The task is to find the biaxial strain in the (001) plane at which the band gap of HfO2 (P4_2/nmc) reaches 4.537 eV, within 0.007 eV. This is answered by calculations with LDA in SIESTA. Calculations can be carried out only at the following settings: -3.6, -2.4, -1.2 and 0 %.

The initial calculation at -2.4 % yields 4.466 eV. The value is too low, and with only one run the direction is undetermined. The second run, at -1.2 %, gives 4.515 eV. The last step was in the right direction but not large enough, and the next run, at 0 %, gives 4.537 eV. This is within the tolerance, and the search ends here.